**Picking one of the crystals that contain lithium by its basal-plane Drude plasma energy**

We search 9 crystals that contain lithium for one with a basal-plane Drude plasma energy of 8.0 eV, give or take 0.2 eV, running PBE in SIESTA for one candidate at a time.

The volumes per atom of the candidates come from earlier calculations and are listed below.

```
candidate  structure  volume per atom (Å³)
LiTi2         I4/mmm                18.284
LiAg         WC type                16.683
Li3In2          R-3m                19.407
LiAg            R-3m                16.369
LiTiS2         P-3m1                16.083
LiPd         WC type                14.081
LiIr         WC type                13.385
LiAg        I4_1/amd                16.356
LiPt         WC type                13.936
```

For crystals that contain lithium, earlier results link a larger volume per atom to a lower basal-plane Drude plasma energy in most cases. That guides which candidate comes next.

We begin the search at LiPd, which yields 7.0 eV.

Since the value is too low, we try LiIr, which has a smaller volume per atom (13.385 Å³). Result: 8.7 eV.

We fit a straight line to the last two results and find a volume per atom of about 13.672 Å³. Among the rest, LiPt (13.936 Å³) is nearest. It gives 8.0 eV.

That settles it. This crystal is the one sought, found after three runs.